## Searching crystals of four elements for a given minimum direct gap

Here the search is over 10 crystals of four elements for a minimum direct gap of 1.4 eV, allowing 0.1 eV. The calculations are done one at a time with r2SCAN+D3(BJ) in the unnamed plane-wave code. All structures used here come from an earlier relaxation with PBE+D3(BJ). The mean atomic mass is already known for every candidate, as listed below.

```
candidate           mean atomic mass (u)
Ga3InSe2S2 (P3m1)                     68
BiSb3Te3Se3 (Pm)                     119
Ti2Cd2P3Cl3 (C2/m)                    52
Zr2Cd2P3Cl3 (C2/m)                    61
In6TeSe2S3 (Cm)                       89
LiSiH3O3 (Pna2_1)                     11
SrHgPBr (Pmm2)                       100
Ga2In2TeSe3 (R3m)                     92
ZrHfSn2S8 (Pm)                        64
Bi3SbTe5Se (Cm)                      147
```

For crystals of four elements, earlier results show that those with a higher mean atomic mass mostly have a smaller minimum direct gap. That helps decide which candidate to try next. The first candidate, Ga2In2TeSe3, gives 0.3 eV. The value is below the target. A crystal with a lower mean atomic mass is needed, so I took ZrHfSn2S8 (mean atomic mass of 64 u), and it gives 1.5 eV. That is within tolerance, so this crystal is the answer to the search.